The question for Zr5HfTi4Si6 (Amm2) is at which biaxial strain in the (001) plane its density reaches 5.82 g/cm³, within 0.01 g/cm³. We answer it with PBE calculations in GPAW. The available settings are 0, +1, +2 and +3 %, and any answer must come from this list.

A first run at +3 % yields 5.65 g/cm³. Our current value was too low. Physics helps here: stretching a crystal usually lowers its density. That fixes the side of the next setting, +2 %, and the run there gave 5.73 g/cm³. A linear estimate from the two most recent runs gives about +0.9 %. The nearest available setting is +1 %, which yields 5.82 g/cm³. This result is inside the tolerance, so the search is complete.